Which of the films with (110) faces that contain phosphorus meets a target electron affinity

Target: an electron affinity of 4.033 eV, within 0.040 eV. Candidates: 10 films with (110) faces that contain phosphorus. Method: HSE06@PBE in GPAW, one candidate per run. Before these calculations, all structures had been relaxed with PBEsol. From earlier calculations, the candidates have the following band gaps:

```json
[
  {"candidate": "In5Sb3P2(110)", "crystal structure": "–", "film": "12 Å, P at the surface", "band gap (eV)": 0.7},
  {"candidate": "BP(110)", "crystal structure": "zinc blende", "film": "6.4 Å", "band gap (eV)": 1.5},
  {"candidate": "GaInP2(110)", "crystal structure": "I-42d", "film": "4.0 Å", "band gap (eV)": 2.5},
  {"candidate": "MgSiP2(110)", "crystal structure": "I-42d", "film": "8.1 Å", "band gap (eV)": 1.8},
  {"candidate": "GaP(110)", "crystal structure": "zinc blende", "film": "17.3 Å", "band gap (eV)": 1.7},
  {"candidate": "B3AsP2(110)", "crystal structure": "–", "film": "10 Å, As at the surface", "band gap (eV)": 1.3},
  {"candidate": "InP(110)", "crystal structure": "zinc blende", "film": "22.8 Å", "band gap (eV)": 1.6},
  {"candidate": "InB3P4C8(110)", "crystal structure": "–", "film": "11 Å, In at the surface", "band gap (eV)": 0.7},
  {"candidate": "Si4PN3O2(110)", "crystal structure": "–", "film": "9 Å, P at the surface", "band gap (eV)": 2.9},
  {"candidate": "Mg2P2O7(110)", "crystal structure": "C2/m", "film": "15.0 Å", "band gap (eV)": 6.8}
]
```

The choice draws on earlier results for films with (110) faces that contain phosphorus: there, a larger band gap usually comes with a smaller electron affinity.

The first candidate is B3AsP2(110), with an electron affinity of 4.316 eV. Above the target. Next is MgSiP2(110), whose band gap is larger at 1.8 eV, giving 4.038 eV. The search ends here. This crystal meets the target of 4.033 eV.